Target: a density of 5.88 g/cm³, tolerance 0.40 g/cm³, among 13 crystals of space group C2/m. The calculations use PBE in VASP and treat one candidate at a time.

The table gives the known mean atomic mass of each candidate.

| candidate | mean atomic mass (u) |
|---|---|
| In2C | 80.55 |
| VAl4N5 | 22.89 |
| Mg | 24.30 |
| CdS2 | 58.84 |
| TaCl3F | 61.26 |
| La2O3 | 65.16 |
| Hf | 178.49 |
| Ga5As3N2 | 60.14 |
| Ti3Se | 55.64 |
| Be2CdO3 | 29.74 |
| Ho2O | 115.29 |
| Ta2W | 181.91 |
| Al2Ni | 37.55 |

The choice follows a trend seen in earlier results for crystals of space group C2/m. Those with a higher mean atomic mass mostly have a higher density. The first candidate is CdS2, with a density of 4.14 g/cm³. That is too low, so the next candidate has a higher mean atomic mass: In2C, at 80.55 u. It gives 7.30 g/cm³. A linear estimate points to a mean atomic mass of roughly 70.79 u. The closest remaining candidate is La2O3, with 65.16 u. It yields 6.38 g/cm³. The value is too high. Next comes Ga5As3N2, with a lower mean atomic mass of 60.14 u, and it gives 5.71 g/cm³. The search stops at Ga5As3N2: its value of 5.71 g/cm³ meets the target.